Calculations with PBE+D3(BJ) in GPAW 26.7.0 are used to find the biaxial strain in the (0001) plane at which Mo2TeSe3 (P3m1) has a strain normal to the plane of −0.414 %, within 0.040 %. Calculations can be carried out at -1, -0.5, +0.5 and +1 % and at no other settings.

At −0.5 %, a value of 0.210 % is obtained in the first run. Because a crystal that is stretched in a plane usually gets thinner across it, and the value so far is too high, the search was moved to +1 %. A value of −0.418 % was found. This lies within the tolerance of the target, and the search is stopped here.